Tuning the in-plane stress of GeBiSb3Te7 (P3m1) by biaxial strain in the (0001) plane

The task is to locate the biaxial strain in the (0001) plane for which the in-plane stress of GeBiSb3Te7 (P3m1) equals 1.0 GPa, with a tolerance of 0.1 GPa. All runs use rev-vdW-DF2 in VASP 6.6.1. Calculations are available only at -1.5, -0.75, +0.75 and +1.5 %, so the question can be answered only for these settings.

At −1.5 %, the initial calculation yields −1.1 GPa.

As the result is too low and more stretching needs more tensile stress, the search moves to −0.75 %. That run gives −0.5 GPa.

Although the last step went the right way, it fell short, so the next run is made further on at +1.5 %. It yields 1.0 GPa.

This lies within the tolerance, and the search ends.